## Tuning the lattice parameter c of Li5BrCl4 (I4/mmm) by pressure

Calculations with PET-OMAD-S, performed in UPET 0.3.1, are used to determine the pressure at which Li5BrCl4 (I4/mmm) attains a lattice parameter c of 24.815 Å, within 0.100 Å. Runs are restricted to the settings 0, 4, 8, 12 and 16 GPa.

The first run, at 16 GPa, gives 23.488 Å. At this stage the result was too low. It is known that pressure usually shortens the lattice parameters. Accordingly, the search moved to 12 GPa, where the calculated value was 23.859 Å. A straight line through the last two runs reaches the target at about 1.7 GPa. The nearest available setting, 0 GPa, gives 25.660 Å. Drawing a straight line through the two latest results gives about 5.6 GPa for the target. The run is made at 4 GPa, the nearest available setting, and yields 24.851 Å. As this is within the tolerance of the target value, no further runs were made. The search required four runs.

The table below lists each run in the sequence in which it was performed.

| pressure (GPa) | c (Å) |
|---|---|
| 16 | 23.488 |
| 12 | 23.859 |
| 0 | 25.660 |
| 4 | 24.851 |